Runs with PBEsol in VASP are used to find the biaxial strain in the (010) plane at which GaInTe2 (I222) has a density of 6.373 g/cm³, to within 0.020 g/cm³. Calculations are available only at the following settings: -1, 0, +1 and +2 %.

The search begins at −1 %, which gives 6.478 g/cm³.

As the result to date is too high, and because stretching a crystal usually lowers its density, the search moves to 0 %. This gives 6.401 g/cm³.

The step was in the right direction but fell short. A run further on, at +2 %, yields 6.265 g/cm³.

The target lies between the results at 0 % and +2 %, so the next run is at +1 %, between the two. It gives 6.325 g/cm³.

Neither 0 % nor +1 %, which are neighbouring settings, gives a result within the tolerance, although the target of 6.373 g/cm³ lies between their values. The better of the pair is 0 %, giving 6.401 g/cm³. Interpolating linearly, the target would be met at about +0.4 %.